Which of 8 crystals of three elements has a minimum direct gap of 1.542 eV, within 0.060 eV? We calculate the minimum direct gap one candidate at a time with PBE in VASP 6.6.1.

For every candidate, the mean atomic mass is known beforehand and given below.

| candidate | mean atomic mass (u) |
|---|---|
| ZnSnTe2 (P6_3mc) | 109.8 |
| AlGaS3 (R32) | 38.6 |
| Mg6Te5S (Cm) | 68.0 |
| AlGa2P3 (R3) | 43.2 |
| CeAg2As2 (P-3m1) | 101.1 |
| AlGaS3 (R-3) | 38.6 |
| ZrHfSe4 (Pmmn) | 97.6 |
| Mg3ZnO4 (Pmmm) | 25.3 |

Candidates are chosen using a trend seen in earlier results for crystals of three elements. Those with a higher mean atomic mass mostly show a smaller minimum direct gap. The calculation for ZrHfSe4, the first candidate, yields a minimum direct gap of 0.279 eV. To raise the value, the next candidate has a lower mean atomic mass. This is AlGaS3 (R32) at 38.6 u, giving 1.521 eV. The result is close enough to 1.542 eV, and this crystal completes the search.